### Finding the strain along [001] under uniaxial stress that gives Ba2AgSbO6 (I4/m) a target minimum direct gap

We look for the strain along [001] under uniaxial stress at which Ba2AgSbO6 (I4/m) has a minimum direct gap of 3.147 eV, within 0.009 eV, and run SCAN0 calculations in VASP 6.6.1 to find it. We take the crystal structures from relaxations carried out with HSE06. For this question, the data set offers runs at -2.4, -1.2, 0, +1.2 and +2.4 % and nowhere else.

Starting at -1.2 %, the calculation gives 3.100 eV. The value lies below the target. A single run cannot tell the direction, so we try 0 % next and obtain 3.152 eV. The result is close enough to the target, and no further run is needed.